Using r2SCAN in VASP 6.6.1, we calculate the elastic constant C44 of 8 crystals with the rock-salt structure that contain tellurium one after the other until one of them comes within 0.50 GPa of 12.42 GPa.

For each candidate, the mean nearest-neighbour distance from earlier calculations is listed here.

| candidate | mean nearest-neighbour distance (Å) |
|---|---|
| SrTe | 3.36 |
| HgTe | 3.05 |
| YTe | 3.08 |
| BaTe | 3.54 |
| CrTe | 2.87 |
| MgTe | 2.97 |
| EuTe | 3.27 |
| CdTe | 3.04 |

In crystals with the rock-salt structure that contain tellurium, as earlier results show, the elastic constant C44 mostly decreases as the mean nearest-neighbour distance becomes larger. This served as our guide in the search.

We start with CdTe, which gives 19.16 GPa. Since the value is too high, the next choice is EuTe, with a larger mean nearest-neighbour distance of 3.27 Å. Its result is 15.71 GPa. A linear estimate from the last two results gives a mean nearest-neighbour distance of about 3.49 Å. The closest remaining candidate is BaTe, at 3.54 Å. It gives 12.14 GPa. The search stops at BaTe, whose result of 12.14 GPa meets the target. It took three runs in all.